Search among crystals of three elements for a specified formation energy

Question: which of 10 crystals of three elements has a formation energy of -3.18 eV/atom, within 0.02 eV/atom? The formation energy is calculated for one candidate at a time with r2SCAN in the unnamed code. The table below lists the mean nearest-neighbour distance of each candidate, taken from earlier calculations.

```
candidate,structure,mean nearest-neighbour distance (Å)
V6GeSn,Pm-3,2.4028
Ti3NbO8,Cm,1.8742
ZrTa2C3,P2/m,2.2499
TiSiGe,Fdd2,2.5760
Al2AsP,F-43m,2.3989
NaSbTe2,P3m1,2.8873
HfTa3C4,Pmmm,2.2355
LaPd2Si3,P6/mmm,2.6745
ZrTiRe4,P6_3mc,2.7128
Ti2SnC,P6_3/mmc,2.3422
```

Within crystals of three elements, the mean nearest-neighbour distance and the formation energy have tended to rise together: those with a larger mean nearest-neighbour distance mostly have a higher formation energy. This informs the choice.

Starting with V6GeSn gives a formation energy of -0.23 eV/atom.

Next, Ti3NbO8, picked for its smaller mean nearest-neighbour distance of 1.8742 Å because the last value was too high. It returns -3.17 eV/atom.

At -3.17 eV/atom, Ti3NbO8 satisfies the target in two runs.